Screening crystals that contain indium for a target elastic constant C11

Here is how I searched 11 crystals that contain indium for an elastic constant C11 of 324.66 GPa, within 6.00 GPa. The runs used SevenNet-0 in SevenNet, one candidate at a time.

From earlier calculations, the candidates have the following formation energies.

```
candidate          formation energy (eV/atom)
GaIn3As4 (P-43m)                        -0.25
In2SbP (P-4m2)                          -0.12
Li6GaIn5 (P3m1)                         -0.27
AlInO3 (R3c)                            -2.25
Zn2In2CdO6 (R3m)                        -1.40
InAg3O2 (R-3m)                          -0.25
InNi2AgBi (P3m1)                         0.02
Rb2ScInF6 (Fm-3m)                       -3.04
AlGaIn2S6 (P-6m2)                       -0.62
In3Co (P6_3/mmc)                         0.23
AlInCu2O4 (R-3m)                        -1.54
```

Earlier results for crystals that contain indium show that those with a higher formation energy mostly have a lower elastic constant C11. I used that to pick the next candidate.

The first run was for AlGaIn2S6. It gave an elastic constant C11 of 92.54 GPa. Too low. Next was AlInO3, with a lower formation energy of -2.25 eV/atom. The result was 325.50 GPa. That matches 324.66 GPa within the tolerance. This is the one. It took two runs.